The task is to find the biaxial strain in the (001) plane at which VIr (P4/mmm) has a density of 14.399 g/cm³, to within 0.020 g/cm³. The calculations use PBE in SIESTA. Only the following settings are available for runs: -0.75, 0, +0.75 and +1.5 %.

Starting at 0 %, we find 14.511 g/cm³. At this stage the value is too high. Physics helps with the next step: stretching a crystal usually lowers its density. We therefore choose +1.5 %, which gives 14.302 g/cm³. If the value changes linearly, the target lies at about +0.80 %. So we take +0.75 %, the nearest setting, and find 14.408 g/cm³. This result is close enough to the target of 14.399 g/cm³, and we stop here after three runs.